Matching a given minimum optical phonon frequency among crystals of space group Fdd2

This section searches 11 crystals of space group Fdd2 for one whose minimum optical phonon frequency is 120 cm⁻¹, within 2 cm⁻¹. Each candidate is calculated separately with PET-OMat-S in UPET 0.3.1. The candidates and their bulk moduli, taken from earlier calculations, are as follows.

| candidate | bulk modulus (GPa) |
|---|---|
| CrCoSb4 | 67.78 |
| TiAlAs | 108.74 |
| TiGaSb | 90.46 |
| MoSiGe | 169.91 |
| Eu2AlPd2 | 58.16 |
| WSiGe | 186.39 |
| Ca2AlPd2 | 56.00 |
| FeCoSb4 | 92.58 |
| Nb3AsP2 | 176.02 |
| CoCuSb4 | 79.72 |
| Sr3As2 | 28.03 |

The choice was guided by a trend found in earlier results for crystals of space group Fdd2: where the bulk modulus is higher, the minimum optical phonon frequency is mostly higher as well. Ca2AlPd2 is calculated first and gives 66 cm⁻¹. Since the result is too low, MoSiGe is chosen next for its higher bulk modulus of 169.91 GPa. Its calculated value is 121 cm⁻¹. As the result lies within the tolerance, the search ended with this crystal.